Which of these 10 crystals that contain chlorine has a density of 4.790 g/cm³, to within 0.090 g/cm³? We find out by calculating candidates one after another with r2SCAN in VASP 6.6.1. Here is the known mean atomic mass for every candidate.

| candidate | mean atomic mass (u) |
|---|---|
| CsCaCl3 (cubic perovskite) | 56 |
| Na2BrCl (P4/mmm) | 40 |
| Cs2SnCl6 (Fm-3m) | 66 |
| Au5Cl4F (I4/mmm) | 115 |
| MgZnCl4 (Pc) | 39 |
| Li6BrClO2 (P4/mmm) | 19 |
| Ag4BrCl3 (P-43m) | 77 |
| K4VBiCl12 (R-3m) | 47 |
| Ba2NCl (R-3m) | 81 |
| CuH4Cl2O2 (C2/m) | 19 |

For crystals that contain chlorine, earlier results point to a trend: the mean atomic mass and the density mostly rise together. So a higher mean atomic mass suggests a higher density, and we pick accordingly.

Starting with Cs2SnCl6, we get a density of 3.462 g/cm³. Since the value is too low, we try Ba2NCl, which has a higher mean atomic mass of 81 u. Result: 4.851 g/cm³. The search ends here after two runs: Ba2NCl gives 4.851 g/cm³, within tolerance of the target of 4.790 g/cm³.